Calculations with PBE0@PBE in GPAW were used to establish the biaxial strain in the (10-10) plane at which Mg3Cd3Te5Se (P3m1) attained a band gap of 1.95 eV, with a tolerance of 0.02 eV. Structural relaxation had been carried out beforehand with r2SCAN, and those structures were used without change. The grid of settings comprised 0, +1.2, +2.4 and +3.6 % only.

At +1.2 %, the initial calculation yielded 2.01 eV. The result exceeded the target. With only one point available, the direction of change was unknown, and a further run at +3.6 % gave 1.81 eV. The straight line through the previous two runs crossed the target at about +1.9 %. At +2.4 %, the setting nearest to this, the value was 1.91 eV. No available setting reproduced the target of 1.95 eV within the tolerance. It lay between the results for the neighbouring settings +1.2 % and +2.4 %. The better of these was +2.4 %, with 1.91 eV, and a straight line through both results crossed the target at approximately +1.9 %.

The table below lists the complete set of runs, ordered as they were carried out.

```
strain (%),band gap (eV)
1.2,2.01
3.6,1.81
2.4,1.91
```